# Matching a desired Fermi velocity within a set of crystals of the CsCl type

The question here is which of 11 crystals of the CsCl type has a Fermi velocity of 2.6 ×10⁵ m/s, to within 0.1 ×10⁵ m/s. I calculated the Fermi velocity of the candidates one after another with WC, using FLEUR MaX-R8.1. Before these calculations, I had relaxed all structures with r2SCAN.

The candidates and their known mean atomic masses are shown in the table below.

```
candidate  mean atomic mass (u)
MgPt                     109.69
ScAg                      76.41
HfPd                     142.46
ZrCo                      75.08
YAg                       98.39
MnCo                      56.94
FePd                      81.13
CoCu                      61.24
VCo                       54.94
LaAg                     123.39
GaCo                      64.33
```

Among crystals of the CsCl type, a higher mean atomic mass has in earlier calculations mostly gone together with a higher Fermi velocity, and I relied on this to choose the next candidate.

1. The search opened with YAg, which yielded 5.4 ×10⁵ m/s.
2. The result lies above the target, which calls for a lower mean atomic mass. I took VCo, at 54.94 u, and its calculation gave 2.6 ×10⁵ m/s.

With this result inside the tolerance, I identified this crystal as the one sought.